The pressure at which Al2Ru (Fddd) attains an entropy at 298 K of 21.79 J/(K·mol of atoms), within 0.07 J/(K·mol of atoms), is sought through calculations with PBEsol in VASP 6.6.1. The runs are restricted to 0, 2, 4 and 8 GPa.

Initially, at 8 GPa, the value is 20.38 J/(K·mol of atoms). With the first run at the end of the range already too low, the remaining candidates lie on one side. Of these, 2 GPa comes next and gives 21.40 J/(K·mol of atoms). A straight line through the last two runs reaches the target at about −0.3 GPa, and the nearest available setting, 0 GPa, gives 21.78 J/(K·mol of atoms). This meets the target within the tolerance and concludes the search.